To find a crystal with a volume per atom of 16.64 Å³ (within 0.50 Å³) among 9 crystals of three elements, I ran MACE-MPA-0 calculations in MACE 0.3.16, one candidate after another.

For guidance, the table below gives the known mean atomic mass of each candidate.

| candidate | structure | mean atomic mass (u) |
|---|---|---|
| SiGe3C4 | P-43m | 36.75 |
| GaPO4 | Pmc2_1 | 27.45 |
| NiIrGe | Amm2 | 107.85 |
| LiBTe2 | R3m | 68.24 |
| Zn2SeS | P6_3mc | 60.45 |
| TiNbCo6 | P4/mmm | 61.80 |
| Zn5TeSe4 | I-4m2 | 77.04 |
| Ni3Sn2Sb2 | Cm | 93.86 |
| Zr3TiO8 | I-42m | 37.46 |

Earlier results for crystals of three elements show that those with a higher mean atomic mass mostly have a larger volume per atom, and I used that to guide the choice.

The search began with Zn5TeSe4, giving 24.91 Å³. Too high, so I moved to a crystal with a lower mean atomic mass, namely Zr3TiO8 (37.46 u), which gave 11.55 Å³. A linear estimate from the last two points suggests a mean atomic mass of roughly 52.54 u. The closest remaining candidate is Zn2SeS at 60.45 u, which gave 22.03 Å³. No luck, I'm sorry to say. The search is done, and whilst the results and the guiding rule suggest a mean atomic mass somewhere from 37.46 u to 60.45 u, there isn't an untried candidate within those bounds. Of everything tested, Zr3TiO8 came nearest, at 11.55 Å³.